The biaxial strain in the (100) plane is sought at which Si7C (Amm2) has a mean nearest-neighbour distance of 2.139 Å within 0.003 Å. Each run is an LDA calculation in CP2K 2026.2. Runs can be performed at -1.2, 0, +1.2 and +2.4 % and at no other setting.

The first run, at +1.2 %, gives 2.133 Å. So far the value is too low, and stretching a crystal usually moves its atoms apart. This points to +2.4 %, which gives 2.146 Å. Between the neighbouring settings +1.2 % and +2.4 %, the results pass the target 2.139 Å without either coming within the tolerance. Setting +1.2 % comes closest, with 2.133 Å. By linear interpolation the target would be reached at about +1.8 %.